At which biaxial strain in the (001) plane does Fe3NiB2 (Fmm2) attain a net spin moment per atom of 0.660 μB (tolerance 0.006 μB)? This is addressed with LDA calculations performed in VASP. Calculations are available only at the following settings: -2, -1, 0, +1 and +2 %.

Starting at −2 %, the calculation returns 0.646 μB. An extreme setting was tried first. Its result was too low, which leaves only the settings on one side of it. Of these, −1 % is run next and gives 0.664 μB. With this result inside the tolerance, the search concludes after two runs.